# Setting the c-axis lattice thermal conductivity at 300 K of MgCO3 (R-3c) through the biaxial strain in the (0001) plane

This workflow searches for the biaxial strain in the (0001) plane that brings the c-axis lattice thermal conductivity at 300 K of MgCO3 (R-3c) to 17.66 W/(m K) (tolerance 0.20 W/(m K)). Each run is a PET-MAD-S 1.6+D3(BJ) calculation in UPET. The permitted settings are fixed at -1, -0.5, 0, +0.5 and +1 %, and no other values can be requested.

We start at 0 %, which gives 18.46 W/(m K).

The value is above the target. With only one point, the direction is not yet known, so the next run is at −1 %, giving 19.98 W/(m K).

The last two runs, joined by a straight line, point to about +0.53 %. Running at the nearest available setting, +0.5 %, gives 17.62 W/(m K).

This meets the target of 17.66 W/(m K) within the tolerance, which concludes the search.